To find the pressure that gives Re (hcp) a mean nearest-neighbour distance of 2.698 Å (within 0.002 Å), I ran a series of LDA calculations in Quantum ESPRESSO. Only the following settings can be run: 0, 5, 10 and 15 GPa.

At 0 GPa the result is 2.718 Å. The value so far is too high. Since pressure usually brings the atoms closer together, the next setting to try is 10 GPa, which gives 2.697 Å. That counts as a match for the target, and the search is finished after two runs.